Using PBE in VASP 6.6.1, we look for the biaxial strain in the (001) plane that brings the volume per atom of Nb2AsP (Pc) to 16.70 Å³, within 0.02 Å³. Keep in mind, though, that runs are possible at -2.25, -1.5, -0.75 and 0 % and nowhere in between.

We start at 0 %, which gives 16.84 Å³.

What we have so far is too high. Physics helps here: stretching a crystal usually gives it more volume. Following that, the next setting is −0.75 %, and it gives 16.70 Å³. That is within the tolerance of the target, so the search stops here.